This section searches 12 crystals that contain calcium for one with a band gap of 1.645 eV. A deviation of 0.300 eV is allowed. Each candidate is calculated separately with AM05 in VASP.

The table below shows the known mean atomic mass of each candidate.

| candidate | structure | mean atomic mass (u) |
|---|---|---|
| CaAgAs | P-62m | 74 |
| CaZrAl2O6 | P4/mmm | 28 |
| CaLiSn | P-6m2 | 55 |
| CaTiO3 | cubic perovskite | 27 |
| CaMgF4 | P4/mmm | 23 |
| CaMg3F8 | Pm-3m | 22 |
| Ca3SbN | Pm-3m | 51 |
| CaGa2 | R-3m | 60 |
| SrCa3Nb2O9 | P-3m1 | 36 |
| CaZr2PbO6 | I-42m | 53 |
| CaNi2Si2 | I4/mmm | 43 |
| CaSnN2 | R-3m | 47 |

We use a trend to guide the search. For crystals that contain calcium, earlier results link a higher mean atomic mass to a smaller band gap in most cases.

The first crystal to be calculated is CaLiSn. It gives 0.000 eV. The value lies below the target. A crystal with a lower mean atomic mass is therefore next. This is CaNi2Si2, at 43 u. The result is 0.000 eV. The last result is below the target. So I looked for a lower mean atomic mass. CaZrAl2O6 has a mean atomic mass of 28 u and gives 1.762 eV. This crystal meets the target. No further candidates need to be checked.